Using Quantum ESPRESSO with PBE, we search for the pressure that gives LaYGa2O6 (P4/mmm) a mean nearest-neighbour distance of 2.0634 Å, accepting any result within 0.0040 Å of this value. The setup permits computations at 0, 3, 6 and 12 GPa, and no further settings are included in the series.

The first run, at 6 GPa, gives 2.0725 Å. As the current result is too high and pressure usually brings the atoms closer together, the search continues on the side this indicates, with 12 GPa. That run gives 2.0536 Å. The search ends without a setting that satisfies the tolerance. Settings 6 GPa and 12 GPa are neighbours and their results enclose the target of 2.0634 Å, yet both miss it by more than allowed. Interpolating linearly between them places the target near 8.9 GPa, while the closest actual result, 2.0725 Å, belongs to 6 GPa.